The question here is at which biaxial strain in the (11-20) plane the volume per atom of ZrN (NiAs type) reaches 11.407 Å³, within 0.010 Å³. I answered it with LDA calculations in SIESTA. Keep in mind that we can run it at -1.5, -1, -0.5 and 0 %, and at no other setting.

I started at 0 %, which gave 11.652 Å³. Up to now the value is too high. It is known that stretching a crystal usually gives it more volume. Following that, the search moves on to -1 %, where the result is 11.486 Å³. A linear estimate from the last two runs gives about -1.48 %. The next run was therefore at -1.5 %, the nearest available setting, with a result of 11.405 Å³. This result is close enough to 11.407 Å³, so no further runs are needed. The search took three runs in total.

The runs described so far are listed below in the order they were made.

| strain (%) | volume per atom (Å³) |
|---|---|
| 0 | 11.652 |
| -1 | 11.486 |
| -1.5 | 11.405 |